Calculations with PET-MAD-S 1.6 in UPET were made, one candidate at a time, to find which of 11 crystals of space group R-3c had an elastic constant C33 of 368.5 GPa within 10.0 GPa. The table below lists the mean nearest-neighbour distance of each candidate, taken from earlier calculations.

| candidate | mean nearest-neighbour distance (Å) |
|---|---|
| TeO3 | 1.93 |
| LuWAs3 | 2.57 |
| VAl5 | 2.70 |
| SeO3 | 1.81 |
| Sc2O3 | 2.06 |
| Sr3Mo2O9 | 2.04 |
| Al2Te3 | 2.78 |
| Sr3Te2O9 | 2.09 |
| MgSiO3 | 1.68 |
| ScBSe3 | 2.11 |
| SO3 | 1.67 |

For crystals of space group R-3c, a larger mean nearest-neighbour distance had mostly gone with a lower elastic constant C33 in earlier results, and this was used to decide which candidate to try.

1. The calculation for Sr3Mo2O9, taken first, gave 150.0 GPa.
2. This was too low, so a crystal with a smaller mean nearest-neighbour distance came next: SO3, whose mean nearest-neighbour distance was 1.67 Å. It gave 596.4 GPa.
3. By a straight line through the last two points, the target lay at a mean nearest-neighbour distance of about 1.86 Å. Among the remaining candidates SeO3 was nearest (1.81 Å) and gave 375.4 GPa.

This was the crystal that was sought, and the search stopped after three runs.